We look for a crystal among 10 crystals of the Cu3Au type whose Fermi velocity is 11.37 ×10⁵ m/s, to within 0.30 ×10⁵ m/s. Each candidate is calculated in turn with PBE+SOC, using Elk. The geometries were taken from an earlier relaxation with PBE.

To guide the choice, the table below gives the known mean atomic mass of every candidate.

| candidate | mean atomic mass (u) |
|---|---|
| ZnAg3 | 97.2 |
| VZn3 | 61.8 |
| ScGa3 | 63.5 |
| ScAl3 | 31.5 |
| MnZn3 | 62.8 |
| NbZn3 | 72.3 |
| Ag3Hg | 131.1 |
| Ag3Au | 130.1 |
| ScIn3 | 97.4 |
| MgAg3 | 87.0 |

The choice of candidates is guided by earlier results for crystals of the Cu3Au type, in which a higher mean atomic mass mostly came with a higher Fermi velocity.

The search begins with ScGa3. Its calculated Fermi velocity is 6.93 ×10⁵ m/s. To bring the value up, we go to a higher mean atomic mass. The candidate ScIn3, at 97.4 u, gives 6.31 ×10⁵ m/s. The step to ScIn3 increased the distance to the target. Clearly the mean atomic mass does not account for everything, so we continue. Since the value is too low, the next candidate is Ag3Hg, with a higher mean atomic mass of 131.1 u. Its result is 11.42 ×10⁵ m/s. It matches the target of 11.37 ×10⁵ m/s within the tolerance, and the search stops after three runs.